At which strain along [111] under uniaxial stress does the volume per atom of SrSnO3 (cubic perovskite) come to 13.79 Å³, within 0.01 Å³? We answer this with TPSS calculations in VASP. Only the following settings can be computed: -2, -1, 0, +1 and +2 %.

The search begins at 0 %. This gives 13.66 Å³.

The value so far is too low. We know that stretching a crystal usually gives it more volume. The next setting is therefore +2 %. It gives 13.79 Å³.

That lies within the tolerance. The search took two runs.